Which of 15 crystals that contain mercury has an effective electron mass of 0.103 mₑ, within 0.010 mₑ? The effective electron mass is calculated with r2SCAN in the unnamed code, one candidate at a time.

The band gap of each candidate, known from earlier calculations:

```
candidate       structure  band gap (eV)
AlAgHg2Se4          I-42m          0.428
ZnCdHgS3             Imm2          1.051
Sc2HgS4             P-42m          1.803
MgCd2Hg3S6             Cm          0.761
ZnCd8Hg3Se10S2         P1          0.669
Cd4HgTe3Se2           R3m          0.341
HgPb2Cl6           I4/mmm          1.092
HgPb2SeS2           P-3m1          0.447
HgPbSeS              Pmm2          0.551
MgZn4HgSe2S4           Cm          1.536
AlGaHgSe4             I-4          1.790
Cd3HgTe3S             R3m          0.734
ZnCd3Hg2O6             Cm          0.490
Mg2Hg2TeSe2S           Pm          0.432
ZnCdHgSe3            P3m1          0.406
```

Among crystals that contain mercury, a larger band gap has mostly gone with a larger effective electron mass in earlier results, and the choice follows this. For ZnCd8Hg3Se10S2, the first candidate, the result is 0.071 mₑ. That is too low, so a crystal with a larger band gap is next: MgCd2Hg3S6, at 0.761 eV. It gives 0.097 mₑ. The match to 0.103 mₑ identifies this crystal as the one sought. Two runs were made in all.